We look for the biaxial strain in the (0001) plane that brings the electronic permittivity of SiC (wurtzite) to 7.259, allowing a deviation of 0.010. Each run uses PBEsol in Quantum ESPRESSO 7.5. We are restricted to runs at -1.5, 0, +1.5 and +3 %.

Starting at 0 %, we obtain 7.103. Since the result is too low and one point alone does not give a direction, a second run follows at +3 %. The result is 7.252. Since this value lies within the tolerance, no further run is needed.